This search finds the thickness of a film with (110) faces that gives MnRh (CsCl type) a surface energy of 1.512 J/m², within 0.006 J/m². Each run is a SevenNet-0 calculation in SevenNet. Calculations are available only at 6.3, 8.5, 10.6 and 12.7 Å.

A first calculation at 6.3 Å returns 1.633 J/m². An extreme setting was tried first and returned a value above the target. The search continues on the one side left, with 8.5 Å, which gives 1.534 J/m². The step helped but did not reach the target. A run further on, at 10.6 Å, yields 1.529 J/m². That moved toward the target but fell short, so the search continues to 12.7 Å, which gives 1.511 J/m². The value falls within the tolerance, and no further runs are needed.